### Density of In2SiGeO7 (Cm) as a function of biaxial strain in the (010) plane

At what biaxial strain in the (010) plane does the density of In2SiGeO7 (Cm) come to 5.06 g/cm³, to within 0.01 g/cm³? I looked for it with SevenNet-l3i5, run in SevenNet 0.13.0. I can only run it at -2.4, -1.2, 0, +1.2 and +2.4 %.

Starting at +1.2 %, I got 5.12 g/cm³.

Right now the value is too high. Since stretching a crystal usually lowers its density, I moved to +2.4 %. The value there is 5.06 g/cm³.

That result meets the target within the tolerance. No further runs are needed.